### Adjustment of the mean nearest-neighbour distance of Si4Sn (Cm) by variation of biaxial strain in the (010) plane

The aim is to find the biaxial strain in the (010) plane at which the mean nearest-neighbour distance of Si4Sn (Cm) reaches 2.441 Å, within 0.001 Å. This is determined by calculations with GFN1-xTB in tblite. Of all conceivable settings, runs are possible only at -1, -0.5, 0, +0.5 and +1 %.

The first setting tested was 0 %, giving 2.428 Å. It is known that stretching a crystal usually moves its atoms apart. Because the current value is too low, +0.5 % was chosen next, and it yielded 2.435 Å.

A linear estimate from the last two results places the target near +0.93 %. The closest available setting is +1 %, which gave 2.441 Å. The required value of 2.441 Å is reproduced within the tolerance. No further settings were tried.